Suppose a volume per atom of 14.873 Å³ is required, within 0.200 Å³. Which of 13 crystals that contain vanadium provides it? We calculate candidates one at a time, using the unnamed plane-wave code with HSE06.

The mean atomic mass of each candidate is already known and listed below.

```
candidate,structure,mean atomic mass (u)
V5Mo3,P4/mmm,67.82
V2O5,C2/c,25.98
TaV6,I4/mmm,69.51
ZrNb2VN4,P3m1,48.00
NbV2C,Cmcm,51.70
VRh,CsCl type,76.93
VSi2,Fddd,35.70
NbVMo2,F-43m,83.94
TaV3O10,P1,35.27
VGe,P2_13,61.79
VAlNi2,Heusler,48.83
VMoC,P2/m,52.97
V7Ir,I4/mmm,68.60
```

Among crystals that contain vanadium, earlier results show that the volume per atom is mostly larger where the mean atomic mass is higher. This rule guides the search.

For TaV6, the first candidate, the result is 13.809 Å³. Too low, then. Next is VRh, whose mean atomic mass of 76.93 u is higher, and it yields 14.104 Å³. As the value falls short of the target, the next candidate should have a higher mean atomic mass. This is NbVMo2, at 83.94 u, which gives 15.271 Å³. After three runs, the search stops. Given the results and the guiding rule, the wanted crystal should have a mean atomic mass between 76.93 u and 83.94 u, yet no candidate still untried lies in that range. Of all the crystals computed, NbVMo2 came closest, with 15.271 Å³.